# Searching crystals that contain lutetium for a target transverse speed of sound

Below, 9 crystals that contain lutetium are examined one at a time until one has a transverse speed of sound within 0.1 km/s of 3.2 km/s. Each transverse speed of sound is calculated with LDA in GPAW 26.7.0. Earlier calculations give the mean nearest-neighbour distance for every candidate, as shown in the following table.

| candidate | mean nearest-neighbour distance (Å) |
|---|---|
| LuPdSb (half-Heusler) | 2.7568 |
| LuB2 (P6/mmm) | 2.0856 |
| LuZnSn (half-Heusler) | 2.7422 |
| LuZn (CsCl type) | 2.9256 |
| LuPd3 (Cu3Au type) | 2.8132 |
| LuYV2O8 (I-4m2) | 1.7767 |
| Lu2VPO8 (I-4m2) | 1.7160 |
| LuTiRu2 (Heusler) | 2.7140 |
| LuBSe3 (R-3c) | 2.0971 |

Earlier results for crystals that contain lutetium show that those with a larger mean nearest-neighbour distance mostly have a lower transverse speed of sound. This guides the choice of the next candidate. First we calculate LuBSe3, which gives 2.0 km/s. Since the value falls short of the target, Lu2VPO8 was taken next because of its smaller mean nearest-neighbour distance of 1.7160 Å. The result is 3.2 km/s. So this is the crystal that was looked for, and no further candidates need to be checked.